## Finding the biaxial strain in the (0001) plane at which CuAu5Sn6 (P-3m1) has a given strain normal to the plane

Exercise: at which biaxial strain in the (0001) plane does the strain normal to the plane of CuAu5Sn6 (P-3m1) reach -0.46 %, within 0.10 %? We answer this with calculations using PBEsol in the unnamed code. The runs can be done at -1.6, -0.8, +0.8 and +1.6 %. No other settings are possible.

First, a run at -1.6 %. This gives 1.19 %.

The value so far is too high. We know that a crystal that is stretched in a plane usually gets thinner across it. So the next setting is +0.8 %, on the side this points to. It gives -0.51 %.

This is within the tolerance, so the search ends.